The aim is to identify which of 11 crystals of space group Imm2 that contain oxygen has a shear modulus of 131.42 GPa, to within 3.00 GPa. The shear modulus is calculated with SevenNet-0 in SevenNet, one candidate at a time.

The mean nearest-neighbour distance of each candidate is known from earlier calculations and is listed in the following table.

| candidate | mean nearest-neighbour distance (Å) |
|---|---|
| Mg2Cu3O5 | 1.97 |
| YNbO4 | 1.97 |
| Sr2Ca2Bi2O | 2.83 |
| ScTa2GaO8 | 1.99 |
| GaInCu2O4 | 1.92 |
| Mg4Cd3O7 | 2.05 |
| Si3SnO8 | 1.80 |
| Sr2Ca2Sb2O | 2.78 |
| MgCo2O3 | 1.99 |
| ScGaCu2O4 | 1.90 |
| Sr2Ca2As2O | 2.67 |

For crystals of space group Imm2 that contain oxygen, previous results suggest that the mean nearest-neighbour distance and the shear modulus tend to move in opposite directions: those with a larger mean nearest-neighbour distance mostly have a lower shear modulus. This serves as a guide in the present search.

Starting with Mg2Cu3O5, the calculated shear modulus is 18.40 GPa.

This value is too low, so a crystal with a smaller mean nearest-neighbour distance is considered next: Si3SnO8, whose mean nearest-neighbour distance is 1.80 Å. It gives 129.70 GPa.

The result matches the target of 131.42 GPa within the tolerance, so this crystal is identified as the one sought.